Calculations with PBE in the unnamed plane-wave code are carried out on 10 crystals that contain tin, one at a time, to find one with a maximum zone-centre phonon frequency without LO shift of 144.2 cm⁻¹, within 20.0 cm⁻¹.

For all candidates, the volume per atom has already been calculated. The values are collected below.

```
candidate           volume per atom (Å³)
La5Sn3 (P6_3/mcm)                 34.526
BaSnSeO2 (P4/mmm)                 19.998
TaAlSn2O6 (P4/mmm)                12.328
MgCd2SnO4 (P4mm)                  15.447
Mg4SiSn3As8 (P3m1)                27.620
Si2SnC (Pmm2)                     17.718
CuAuSn2 (P-6m2)                   21.512
Al2Sn (Pnnm)                      23.916
La2NiSnO6 (P2_1/c)                13.273
AlSn (NiAs type)                  24.205
```

The selection of candidates is guided by earlier results for crystals that contain tin, in which a larger volume per atom mostly goes with a lower maximum zone-centre phonon frequency without LO shift.

BaSnSeO2 is taken as the first candidate. The calculated maximum zone-centre phonon frequency without LO shift is 359.1 cm⁻¹. The target has been exceeded, which calls for a larger volume per atom. The next candidate is Mg4SiSn3As8, with 27.620 Å³, and the result is 402.6 cm⁻¹. Against the expected trend, Mg4SiSn3As8 lies further from the target than before. The volume per atom evidently does not determine the result alone, and the search proceeds. Being above the target, this result points to a crystal with a larger volume per atom. La5Sn3, whose volume per atom is 34.526 Å³, gives 130.6 cm⁻¹. The value agrees with the target of 144.2 cm⁻¹ within the tolerance, so this crystal is the one being looked for.